# Selection of a crystal from crystals that contain tantalum by its density of states near the Fermi level

Among 9 crystals that contain tantalum, one with a density of states near the Fermi level of 0.489 states/eV per atom (within 0.010 states/eV per atom) is sought. Candidates are calculated one after the other with HSE06 in VASP 6.6.1.

The following table lists the previously calculated volume per atom of each candidate.

| candidate | structure | volume per atom (Å³) |
|---|---|---|
| TaGe | zinc blende | 24.57 |
| Ta3WC4 | Pm-3m | 10.79 |
| TaC | zinc blende | 13.83 |
| TiTaMoC3 | P3m1 | 10.35 |
| TaP | rock salt | 15.79 |
| Ta3MoC4 | Pm-3m | 10.79 |
| TaAl3 | I4/mmm | 15.63 |
| TaPt | CsCl type | 16.74 |
| TaCo2Ru | P4/mmm | 12.51 |

Earlier results for crystals that contain tantalum indicate that those with a larger volume per atom mostly have a higher density of states near the Fermi level, and the choice was guided by this.

1. The first candidate is TaPt, for which a density of states near the Fermi level of 1.046 states/eV per atom is obtained.
2. To bring the result down, Ta3WC4 was tried, having a smaller volume per atom of 10.79 Å³. It gives 0.281 states/eV per atom.
3. From a straight line through the two most recent results, a volume per atom of about 12.41 Å³ is expected to meet the target. TaCo2Ru, with 12.51 Å³, is nearest among those left and yields 0.490 states/eV per atom.

This crystal is thus the one that was sought, found after three runs.